# Adjusting share of Se replaced by S to reach a target transverse speed of sound in CdSe (zinc blende)

The task is to find the share of Se replaced by S that brings the transverse speed of sound of CdSe (zinc blende) to 1.664 km/s within 0.010 km/s. To this end, calculations were performed with PBEsol in VASP. The available settings are limited to 0, 25, 50, 75 and 100 %, and calculations at intermediate values are not possible.

The initial run was made at 50 % and produced 1.761 km/s. To determine the direction of change, given that the value is too high, a second run was made at 25 %. It produced 1.691 km/s. The last step went in the right direction but not far enough, so the next run was made further on, at 0 %. It gave 1.665 km/s. The tolerance is met, and the search is accordingly closed.